### Tuning the Fermi velocity of WMoN2 (Pmm2) by biaxial strain in the (010) plane

Problem: for WMoN2 (Pmm2), which biaxial strain in the (010) plane brings the Fermi velocity to 5.176 ×10⁵ m/s within 0.020 ×10⁵ m/s? Each trial is an r2SCAN calculation in VASP 6.6.1. All crystal structures had first been relaxed with PBE. The search is restricted to 0, +1.5, +3 and +4.5 %, since no other settings can be run.

Run 1, at 0 %, gives 5.400 ×10⁵ m/s.

Since the first run sat at the end of the range and came out too high, the search can move in one direction only. Step: +1.5 %, giving 5.181 ×10⁵ m/s.

This is within the tolerance, and the search stops here, after two runs.